The aim is to find, among 11 crystals that contain gallium, one with a bulk modulus of 63.70 GPa, within 6.00 GPa. Candidates are calculated one after the other with PBEsol in the unnamed code.

Known values of the mean nearest-neighbour distance, from previous calculations, for all candidates:

| candidate | mean nearest-neighbour distance (Å) |
|---|---|
| GaAlSb2 (Pmn2_1) | 2.649 |
| AlGaCdSe4 (I-4) | 2.443 |
| BaZn3Ga (I4mm) | 2.764 |
| YScGaN3 (P3m1) | 2.237 |
| GaAlN2 (P4/mmm) | 2.069 |
| Ga3B2P5 (R3m) | 2.131 |
| GaIn2AsP2 (Cc) | 2.439 |
| HfZn3AlGa2 (C2/m) | 2.740 |
| Ga3InP4 (Cm) | 2.376 |
| Ga7InSb8 (F-43m) | 2.659 |
| Ga3Sb2P (Imm2) | 2.456 |

The search is guided by earlier results for crystals that contain gallium, in which a larger mean nearest-neighbour distance mostly came with a lower bulk modulus. The first candidate is GaAlSb2. Its bulk modulus comes out as 52.82 GPa. Since the value is below the target, the search moves to a smaller mean nearest-neighbour distance. Ga3Sb2P, at 2.456 Å, yields 59.93 GPa. This matches 63.70 GPa within the tolerance. The search ends here.